The question here is at which pressure the volume per atom of Cs2Ge2Br3Cl3 (Cm) reaches 31.0 Å³, within 0.1 Å³. I answered it with PBEsol calculations in VASP. Only a fixed set of settings could be run, namely 0, 0.5, 1 and 2 GPa.

The first run, at 0 GPa, gave 31.9 Å³. It is known that pressure lowers the volume per atom. Because the current value was too high, this pointed to 0.5 GPa as the next setting, and the run there gave 31.0 Å³. Since this value lies within the tolerance, no further runs were needed, and the search took two runs in total.